At what share of Co replaced by Ir does the volume per atom of Co4C (Pm-3m) come to 10.9 Å³ within 0.2 Å³? I determined this with PET-OMat-S calculations in UPET. The available runs cover 0, 25, 50, 75 and 100 % and nothing in between.

The first run, at 0 %, gives 10.2 Å³. My first run used a setting at one end of the available range, and the value came out too low. That left only the settings on one side. I ran 50 % next, and it gave 11.8 Å³. By a linear estimate from the last two runs, the target lies near 22 %. I run the closest available setting, 25 %, and get 10.8 Å³. This lies close enough to the target of 10.9 Å³, and I stopped after three runs.